The task is to find the share of Pd replaced by Cu that brings the density of Pd (fcc) to 9.6 g/cm³, within 0.1 g/cm³. Each run uses PBE in VASP. Runs are possible at 0, 25, 50, 75 and 100 % only.

Starting at 100 %, the calculation gives 8.8 g/cm³. The opening run takes the outermost setting and falls short of the target. No setting lies further out, so the next candidate is 75 %. It gives 9.6 g/cm³. The value falls within the tolerance of the target, which ends the search.